## Dependence of the mean nearest-neighbour distance of Na2Bi2SO3 (Imm2) on pressure

Calculations with PBE in SIESTA 5.4.2 are used to determine the pressure at which Na2Bi2SO3 (Imm2) has a mean nearest-neighbour distance of 2.3819 Å, within 0.0008 Å. Runs can be carried out at 0, 1, 2 and 4 GPa, and at no other settings.

A first calculation is made at 0 GPa and gives 2.3968 Å. As the result is too high and pressure usually brings the atoms closer together, the search moves to 1 GPa. That run gives 2.3908 Å. According to a linear estimate from the last two runs, the target lies at about 2.5 GPa. A run at the nearest available setting, 2 GPa, gives 2.3878 Å. A linear estimate based on the last two results gives about 4.0 GPa. At 4 GPa, the nearest available setting, the value is 2.3817 Å. With this value inside the tolerance, no further runs are needed.

Listed in the table that follows are all of the runs discussed above, from first to last.

```
pressure (GPa)  mean nearest-neighbour distance (Å)
0                                            2.3968
1                                            2.3908
2                                            2.3878
4                                            2.3817
```